Using PBE in SIESTA, the minimum direct gap is calculated for one candidate after another, in order to find which of 14 crystals that contain silicon reaches 1.07 eV within 0.20 eV. Earlier calculations give the following values of mean nearest-neighbour distance for the candidates.

```json
[
  {"candidate": "Mg4SiGeO8", "structure": "F-43m", "mean nearest-neighbour distance (Å)": 1.84},
  {"candidate": "Li2Si2O5", "structure": "Ccc2", "mean nearest-neighbour distance (Å)": 1.71},
  {"candidate": "SiPbO3", "structure": "cubic perovskite", "mean nearest-neighbour distance (Å)": 2.04},
  {"candidate": "Si2SnO6", "structure": "C2", "mean nearest-neighbour distance (Å)": 1.68},
  {"candidate": "Mg3CdSi2Ge2N8", "structure": "P1", "mean nearest-neighbour distance (Å)": 1.89},
  {"candidate": "Cd4SiSnO8", "structure": "P2/m", "mean nearest-neighbour distance (Å)": 2.07},
  {"candidate": "TiPdSi", "structure": "half-Heusler", "mean nearest-neighbour distance (Å)": 2.55},
  {"candidate": "ZrSiC2", "structure": "R3m", "mean nearest-neighbour distance (Å)": 1.99},
  {"candidate": "ZnSiO3", "structure": "Ibam", "mean nearest-neighbour distance (Å)": 1.71},
  {"candidate": "Ge2SiN4", "structure": "Pm", "mean nearest-neighbour distance (Å)": 1.81},
  {"candidate": "Si2Ge", "structure": "P-3m1", "mean nearest-neighbour distance (Å)": 2.39},
  {"candidate": "Mg4HfSiO8", "structure": "F-43m", "mean nearest-neighbour distance (Å)": 1.89},
  {"candidate": "Zn4SiGeO8", "structure": "P3m1", "mean nearest-neighbour distance (Å)": 1.84},
  {"candidate": "MgSiN2", "structure": "R-3m", "mean nearest-neighbour distance (Å)": 2.01}
]
```

Among crystals that contain silicon, the minimum direct gap has in earlier results mostly fallen as the mean nearest-neighbour distance rises, and the search is guided accordingly.

Starting with Ge2SiN4, the calculated minimum direct gap is 2.35 eV. Since the value is too high, a candidate with a larger mean nearest-neighbour distance is chosen, namely SiPbO3 (2.04 Å). The calculation gives 2.99 eV. For SiPbO3, the result moved in the wrong direction, which shows that the mean nearest-neighbour distance is not the sole guide. The search is continued. Since the value is too high, a candidate with a larger mean nearest-neighbour distance is chosen, namely Si2Ge (2.39 Å). The calculation gives 1.10 eV. The search is thus complete: this crystal meets the requirement within the tolerance.